The aim is a mean nearest-neighbour distance of 2.5429 Å (within 0.0200 Å) among 12 crystals of 5 elements. SevenNet-l3i5 calculations in SevenNet 0.13.0 treat one candidate at a time. For every candidate, mean atomic mass is known in advance:

```
candidate	structure	mean atomic mass (u)
LaScTaNbO8	Cm	48.8
Sc2TaNbFe2Ru2	P4mm	84.7
Zn2Hg2TeSe2S	R3m	106.2
MgZnSiGeP4	I-4	39.3
Mg2AlGaIn2O8	Pm	35.9
Zn3CdTe2SeS	Amm2	84.3
AlGa4SbAs2P2	Cm	63.9
Al4In4SbAs3P4	Cm	64.9
Na2Sr6BiSbO12	R-3	49.7
Sr2Ti2Bi2OF2	I4/mmm	82.5
Sr2Ti2As2OF2	I4/mmm	52.8
Li4Ti2SiSnO10	P-4m2	23.9
```

Earlier results for crystals of 5 elements indicate that those with a higher mean atomic mass mostly have a larger mean nearest-neighbour distance, which is used to guide the search.

The calculation for Li4Ti2SiSnO10 comes first and returns 1.8428 Å. A higher mean atomic mass is needed, and Sc2TaNbFe2Ru2 (84.7 u) is calculated next, returning 2.6728 Å. Next comes Sr2Ti2Bi2OF2, whose mean atomic mass of 82.5 u is closest to the linear estimate of 75.2 u. Its result is 2.4561 Å. Since the value is too low, Zn3CdTe2SeS is tried next, having a higher mean atomic mass of 84.3 u. It yields 2.5256 Å. Matching the target of 2.5429 Å, this crystal is the one sought, found after four runs.